We wanted to find the strain along [110] under uniaxial stress at which Ti2AlGa (P4/mmm) had a density of 4.91 g/cm³, give or take 0.01 g/cm³. For that we ran PBE in Quantum ESPRESSO. Only the settings 0, +1.5, +3 and +4.5 % are admissible for the calculations.

The first run, at 0 %, gave 5.00 g/cm³.
At this point the value was too high. We knew that stretching a crystal usually lowers its density, so we moved to +1.5 %, which gave 4.97 g/cm³.
From the last two runs, a linear estimate gave about +4.5 %. We could not run exactly there, so we took +4.5 % and got 4.91 g/cm³.
That was within the tolerance, so we stopped there.

The table below lists every run described above, in the order they were made.

```
strain (%),density (g/cm³)
0,5.00
1.5,4.97
4.5,4.91
```